Calculations with PBEsol in VASP are used to locate the share of S replaced by Se at which the mean nearest-neighbour distance of ZrSn2S6 (single layer) equals 2.58 Å to within 0.01 Å. Runs are available only at 0, 16.7, 50, 83.3 and 100 %.

A first calculation at 0 % yields 2.55 Å. A run at one limit of the range gave a value that is too low. The search can only move inward from there. Next comes 16.7 %, with a result of 2.57 Å. This meets the target of 2.58 Å within the allowed deviation. No further runs are needed.